Screening of crystals that contain silicon for a wanted density

A density of 9.04 g/cm³, to within 0.20 g/cm³, is the aim of a search among 14 crystals that contain silicon. Candidates are calculated one at a time with PET-OMAD-S in UPET 0.3.1. Each candidate is listed below with its mean atomic mass, known in advance.

```
candidate	mean atomic mass (u)
HfSiC2 (P3m1)	57.65
TiAgSi2 (P4/nmm)	52.98
ZrTiSi (Cmcm)	55.73
TiSi2O6 (C222)	22.23
Ru4Si3Sn (R3)	75.91
HfSi2Ge3 (Cm)	75.42
HfSiC2 (Pmm2)	57.65
Si7Sn3C2 (P3m1)	48.06
ScHfCo4Si4 (Cmmm)	57.15
HfSi3C4 (Amm2)	38.85
Si3Ge (C2/m)	39.22
MnSi (CsCl type)	41.51
Si5Ge3C4 (Pm)	33.86
Ca4SiBr4 (P-43m)	56.45
```

It is known from earlier results for crystals that contain silicon that the density is mostly higher when the mean atomic mass is higher. The search is directed accordingly.

1. The first candidate is TiAgSi2, for which a density of 5.93 g/cm³ is obtained.
2. The result falls short of the target, and a candidate with a higher mean atomic mass is therefore chosen, namely Ru4Si3Sn (75.91 u). It yields 9.04 g/cm³.

This crystal matches the target of 9.04 g/cm³, and the search is stopped.